Which biaxial strain in the (0001) plane gives Rh3Pb2S2 (R-3m) the desired density

The goal is a density of 9.66 g/cm³ for Rh3Pb2S2 (R-3m), within 0.02 g/cm³. We vary the biaxial strain in the (0001) plane and calculate with r2SCAN in the unnamed plane-wave code. Calculations are available only at -1.6, -0.8, 0, +0.8 and +1.6 %.

At 0 %, the result is 9.82 g/cm³.

The current result is too high. It is known that stretching a crystal usually lowers its density. The search therefore moves to +0.8 %, which gives 9.74 g/cm³.

A linear estimate from the last two runs gives about +1.60 %. We run at +1.6 %, the closest setting, and obtain 9.65 g/cm³.

The tolerance is met, and the search ends here.